Using MACE with MACE-MPA-0, we search for the pressure at which the volume per atom of Ta2O5 (I4/mmm) equals 18.7 Å³, allowing 0.1 Å³. Runs can be performed at 0, 2.5, 5 and 10 GPa, but not at any intermediate setting.

At 0 GPa, the first result is 19.0 Å³.

Because pressure lowers the volume per atom, a value that is too high points toward 5 GPa. That run gives 18.3 Å³.

A straight line through the last two runs reaches the target at about 2.1 GPa. The nearest available setting, 2.5 GPa, gives 18.6 Å³.

The result falls within the tolerance, and no further runs are needed.